## How I found the pressure for a chosen lattice parameter a in SnPbO3 (cubic perovskite)

At what pressure does SnPbO3 (cubic perovskite) reach a lattice parameter a of 4.0376 Å, within 0.0040 Å? I worked it out with PBEsol calculations in GPAW. Runs are only possible at 0, 2.5, 5 and 7.5 GPa, so I'll stick to those.

My first run was at 5 GPa, which gives 4.0281 Å.

At this point the value is too low. Since pressure usually shortens the lattice parameters, I moved to 0 GPa, which gave 4.0664 Å.

Because 0 GPa and 5 GPa enclose the target, I went to 2.5 GPa, which lies between them. The result is 4.0466 Å.

Between the neighbouring settings 2.5 GPa and 5 GPa, the result crosses 4.0376 Å, yet both miss the tolerance. The best I have is 2.5 GPa, at 4.0466 Å. If you draw a straight line between the two, it reaches 4.0376 Å at about 3.7 GPa.

For reference, this is the full list of runs, in the order they were done.

| pressure (GPa) | a (Å) |
|---|---|
| 5 | 4.0281 |
| 0 | 4.0664 |
| 2.5 | 4.0466 |